Screening crystals of four elements for a target formation energy

The aim is to find, among 9 crystals of four elements, one with a formation energy of -0.53 eV/atom, within 0.09 eV/atom. We calculate the formation energy for one candidate at a time with PBE in the unnamed code. Earlier calculations have already provided the mean nearest-neighbour distance for all candidates. They are:

```
candidate    structure  mean nearest-neighbour distance (Å)
BaSnSeO2        P4/mmm                               2.4472
NaCuAg2I4        P-42m                               2.7596
Zr2HfNbO8         Amm2                               2.0568
TiIr2RuO8         Pmmm                               1.9763
Ti4V2MoN7          R3m                               2.0951
ZrHfGe2O8           Pm                               1.8519
Ca2CrWO8         I-4m2                               1.8364
NaCa2Ta3O10     P4/mmm                               2.0734
TiNb5AlRu7        Amm2                               2.6683
```

Since earlier results for crystals of four elements show a larger mean nearest-neighbour distance mostly going with a higher formation energy, the search follows that pattern when choosing candidates.

We start with NaCa2Ta3O10, which gives -2.82 eV/atom. That is too low, so next comes a crystal with a larger mean nearest-neighbour distance: NaCuAg2I4, at 2.7596 Å. It gives -0.56 eV/atom. So this is the crystal we were looking for.